The aim is to identify, among 8 crystals of space group Cm that contain phosphorus, a crystal whose effective electron mass is 0.31 mₑ within 0.01 mₑ. Calculations with r2SCAN in the unnamed plane-wave code are performed on one candidate at a time.

Previous calculations have established the minimum direct gap of each candidate, and these values are summarized in the table.

| candidate | minimum direct gap (eV) |
|---|---|
| Ga5BP6 | 1.86 |
| Ga4SbAs2P | 0.38 |
| AlGa2In3P6 | 1.52 |
| Al5BP6 | 1.90 |
| In5BP6 | 0.91 |
| AlB5As2P4 | 1.74 |
| AlGa3PN3 | 0.45 |
| Al4As2PN | 0.50 |

Prior results for crystals of space group Cm that contain phosphorus suggest that the effective electron mass is mostly larger where the minimum direct gap is larger, and the search makes use of this relation.

1. The search begins with Al4As2PN, for which the calculation gives 0.18 mₑ.
2. The value lies below the target. The next candidate is therefore AlGa2In3P6, with a larger minimum direct gap of 1.52 eV, and its calculation yields 0.22 mₑ.
3. Because this value is below the target, the next calculation concerns Al5BP6, whose minimum direct gap is larger, at 1.90 eV. It returns 0.34 mₑ.
4. Because this value is above the target, the next calculation concerns AlB5As2P4, whose minimum direct gap is smaller, at 1.74 eV. It returns 0.31 mₑ.

This crystal is therefore the one sought, and the search concludes.